This search looked for an ionisation energy of 6.581 eV, within 0.050 eV, among 12 films with (11-20) faces. The ionisation energy was computed candidate by candidate with HSE06 in VASP. Before these calculations, the structures were relaxed with PBE.

Values of band gap for all candidates were available from earlier calculations and are tabulated below.

```
candidate,crystal structure,film,band gap (eV)
Si2GeSn(11-20),P3m1,"6.2 Å, H-capped",2.67
Al5As2P3(11-20),R3m,4.0 Å,2.89
AlIn2P3(11-20),P3m1,8.2 Å,2.14
AlGaSbP(11-20),P3m1,8.3 Å,1.85
LiAlO2(11-20),R-3m,12.7 Å,5.10
Na3I2Cl(11-20),P-3m1,6.6 Å,4.08
ZrSiC2(11-20),P6_3mc,8.3 Å,1.70
MgGeN2(11-20),P3m1,4.9 Å,1.93
Al4GaP5(11-20),R3m,7.8 Å,2.11
GaIn2SbAs2(11-20),P3m1,4.4 Å,1.94
Cd3SeS2(11-20),P3m1,4.3 Å,2.97
ZnBe3Te2S2(11-20),R3m,3.8 Å,4.07
```

The search drew on earlier results for films with (11-20) faces, in which a larger band gap mostly coincided with a higher ionisation energy. The first calculation, for Al4GaP5(11-20), returned 6.169 eV. Since the value fell short of the target, Si2GeSn(11-20) was chosen for its larger band gap of 2.67 eV. Its result was 5.496 eV. Si2GeSn(11-20) did not follow the rule of thumb: its result moved away from the target. Factors besides the band gap played a part, and further candidates were calculated. Since the value fell short of the target, ZnBe3Te2S2(11-20) was chosen for its larger band gap of 4.07 eV. Its result was 6.559 eV. The match was found here, after three runs.